The question was which of 9 crystals of three elements had a formation energy of -1.31 eV/atom, within 0.10 eV/atom. The formation energy was calculated for one candidate at a time with PBEsol in CP2K.

Before the search, the mean nearest-neighbour distance of every candidate was available from earlier work, and these values were tabulated as follows.

\begin{tabular}{lr}
\hline
candidate & mean nearest-neighbour distance (Å) \\
\hline
MgTi4O8 (R-3m) & 2.00 \\
ZrTiO4 (I4\_1md) & 1.97 \\
Sr2ZnPt (R3m) & 2.87 \\
MgZnO2 (R3m) & 1.98 \\
Ta4Ge3C (P-43m) & 2.22 \\
SrSnO3 (Imma) & 2.17 \\
NaCoO2 (R-3m) & 2.03 \\
Ni2ReSi (Heusler) & 2.49 \\
CoNiSi4 (P4/mmm) & 2.31 \\
\hline
\end{tabular}

For crystals of three elements, a larger mean nearest-neighbour distance had mostly coincided with a higher formation energy in earlier results, so candidates were selected with this in mind.

Starting with Ta4Ge3C, the formation energy was found to be 0.76 eV/atom. The result was too high. A candidate with a smaller mean nearest-neighbour distance was therefore chosen, MgZnO2 at 1.98 Å, and it gave -1.98 eV/atom. From the last two results, a straight line suggested a mean nearest-neighbour distance of about 2.04 Å. Among those left, NaCoO2 was nearest at 2.03 Å, and its result was -1.36 eV/atom. This crystal met the target within the tolerance, which concluded the search after three runs.